Target ionisation energy search across films with (11-20) faces

We go through 9 films with (11-20) faces one at a time, computing the ionisation energy with HSE03 in VASP, until one lands within 0.07 eV of 6.82 eV. Before these calculations, another method, PBEsol, relaxes the crystal structures.

The band gaps of the candidates come from earlier calculations and are listed below.

| candidate | crystal structure | film | band gap (eV) |
|---|---|---|---|
| BaAlSiH(11-20) | P3m1 | 10.8 Å | 0.798 |
| Pb5TeSe2S2(11-20) | R-3m | 4.3 Å | 1.862 |
| Ag6TeO6(11-20) | R-3 | 10.3 Å | 1.134 |
| Al4InP5(11-20) | R3m | 7.8 Å | 1.872 |
| Al2GaP2N(11-20) | P3m1 | 7.3 Å | 2.091 |
| Si2Ge(11-20) | P3m1 | 7.8 Å, H-capped | 1.692 |
| Be3CdSeS3(11-20) | R3m | 3.6 Å | 4.077 |
| AlBN2(11-20) | – | 7 Å, Al at the surface | 3.026 |
| Al3B5As2N10(11-20) | – | 7 Å, As at the surface | 3.089 |

Among films with (11-20) faces, a larger band gap mostly goes with a higher ionisation energy, according to earlier results. The search uses this to pick candidates.

The calculation for Si2Ge(11-20), our first pick, gives 4.98 eV. That is too low, so we move to a crystal with a larger band gap: Al3B5As2N10(11-20), at 3.089 eV. It gives 6.28 eV. Too low. We pick Be3CdSeS3(11-20) with a larger band gap of 4.077 eV and obtain 6.97 eV. The search ends with no match after three runs. Judging by the results and the guiding rule, the wanted band gap lies between 3.089 eV and 4.077 eV, but the untried candidates offer nothing there. The best result remains 6.97 eV for Be3CdSeS3(11-20).